What we want is the biaxial strain in the (001) plane at which Ge3SnTeSe3 (Pm) has a band gap of 0.882 eV, give or take 0.020 eV. To find it, we run r2SCAN calculations in VASP. Just so it's clear where the structures come from, they had been relaxed with r2SCAN+rVV10 beforehand, not with the method used for these values. Here the choice is fixed in advance: a run is possible at -1.2, 0, +1.2 and +2.4 % and at no other setting.

The first run, at −1.2 %, gives 0.524 eV. Because the first run used an extreme setting and undershot, every remaining candidate lies on the same side. Next up is +1.2 %, and it comes out at 0.834 eV. The last step helped, but only partly, so we push on to +2.4 % and get 0.882 eV. Here the result is inside the tolerance, and the search is done after three runs.

Below is every run from the steps above, kept in the order they happened.

| strain (%) | band gap (eV) |
|---|---|
| −1.2 | 0.524 |
| 1.2 | 0.834 |
| 2.4 | 0.882 |